At which biaxial strain in the (010) plane does the volume per atom of MnFe3 (Pmm2) reach 10.07 Å³, within 0.03 Å³? Calculations with PET-OMat-S in UPET 0.3.1 answer this. Calculations can be run at -1.6, -0.8, 0, +0.8 and +1.6 % only.

The first run, at 0 %, gives 10.20 Å³.

The current value is too high. It is known that stretching a crystal usually gives it more volume. The next setting is therefore -0.8 %, giving 10.08 Å³. That meets the target: -0.8 %, with 10.08 Å³.